Calculations with PBEsol in the unnamed plane-wave code are made, one candidate after another, to find which of 16 films that contain arsenic reaches an ionisation energy of 5.429 eV within 0.040 eV.

Listed below is the band gap of each candidate, as found in earlier calculations.

| candidate | crystal structure | film | band gap (eV) |
|---|---|---|---|
| AlGa2In2As5(11-20) | R3m | 8.3 Å | 1.04 |
| Ga5As3P2(11-20) | R3m | 5.9 Å | 0.21 |
| ZnSnSbAs(11-20) | R3m | 8.5 Å | 0.22 |
| Al2Ga2In2Sb3As3(10-10) | – | 7 Å, Sb at the surface | 0.15 |
| GaIn3As4(010) | Cm | 4.2 Å | 1.53 |
| MgSnAs2(11-20) | R3m | 4.3 Å | 1.25 |
| Ga3In2As5(11-20) | R3m | 8.3 Å | 1.00 |
| Al2GaBSb2As2(010) | Cm | 4.0 Å | 1.34 |
| AlGaIn3As5(010) | Cm | 8.4 Å | 1.00 |
| AlGa4As4P(010) | Cm | 7.9 Å | 0.98 |
| Al3InAs4(010) | Cm | 8.2 Å | 1.55 |
| AlInSbAs(11-20) | P3m1 | 6.5 Å | 0.69 |
| AlGa4SbAs4(010) | Cm | 4.1 Å | 1.47 |
| GaAlAs2(11-20) | P3m1 | 12.0 Å | 1.12 |
| GaInBiAs(11-20) | R3m | 11.0 Å | 0.32 |
| AlGa4InAs2P4(010) | Cm | 17.8 Å | 0.73 |

The choice follows a trend seen in earlier results for films that contain arsenic, in which a larger band gap mostly goes with a higher ionisation energy.

AlGa4InAs2P4(010) is calculated first and gives 5.181 eV. The value lies below the target. The search therefore turns to AlGa2In2As5(11-20), whose band gap of 1.04 eV is larger, and obtains 5.057 eV. Against the expected tendency, AlGa2In2As5(11-20) lies further from the target. Evidently the band gap does not determine the result alone. The search proceeds. A larger band gap is called for, as the last value was too low. For GaIn3As4(010), with a band gap of 1.53 eV, the calculation gives 5.142 eV. Since the value is too low, Al3InAs4(010) is calculated next, its band gap (1.55 eV) being larger. The result is 5.406 eV. This crystal therefore meets the requirement, and the search ends.